**Finding the biaxial strain in the (010) plane at which Sr2TaBiO6 (Amm2) has the wanted volume per atom**

At which biaxial strain in the (010) plane does Sr2TaBiO6 (Amm2) reach a volume per atom of 17.13 Å³, within 0.04 Å³? We settle this with WC calculations done in SIESTA. The setup allows runs at -2, -1, 0, +1 and +2 % only, and nothing in between.

The search begins at 0 %, with a result of 16.76 Å³.

Our current value was too low. Physics helps here: stretching a crystal usually gives it more volume. That fixes the side of the next setting, +2 %, and the run there gave 17.15 Å³.

The value is within the tolerance, and we stopped the search at this point, after two runs in total.